Question: which biaxial strain in the (001) plane brings the density of Al4Co2RhRu (I4/mmm) to 7.41 g/cm³, within 0.02 g/cm³? Method: HSE06 in the unnamed code. The choice of setting is limited to -1.5, -0.75, 0, +0.75 and +1.5 %.

The first run, at 0 %, gives 7.34 g/cm³. So far the result is too low. Since stretching a crystal usually lowers its density, the search moves to −1.5 %. The value there is 7.50 g/cm³.

The next setting comes from a straight line through the last two runs, which gives about −0.66 %. The nearest available choice is −0.75 %. The run there gives 7.42 g/cm³. The result meets the target within the tolerance. No further runs are needed.